This search aims to find the share of O replaced by S at which NaO (P-62m) attains a density of 2.48 g/cm³, to within 0.03 g/cm³, using PBEsol calculations in VASP 6.6.1. Only the settings 0, 16.7, 66.7, 83.3 and 100 % were available for the calculations, and any answer must be drawn from them.

The first run, at 0 %, gives 2.63 g/cm³. With the first run at a limit of the range and its value too high, the search could move in one direction only. It turned next to 16.7 %, and the result was 2.48 g/cm³. The value is therefore acceptable, and the search concludes after two runs in total.